The aim is to find the strain along [100] under uniaxial stress that brings the minimum direct gap of BaMgTe2O7 (Ama2) to 3.89 eV within 0.01 eV, using HSE06@PBE calculations performed in GPAW. Structural relaxation preceded the calculations and was carried out with r2SCAN. The available runs are restricted to the settings -3, -1.5, 0, +1.5 and +3 %.

A first calculation at 0 % gives 3.83 eV. The result lies below the target. To establish the direction, a second calculation is carried out at -1.5 %, which yields 3.87 eV. The last change went the right way but fell short, so the next run is made further on, at -3 %. It gives 3.89 eV. The value is within the tolerance of the target, so the search stops here, after three runs in total.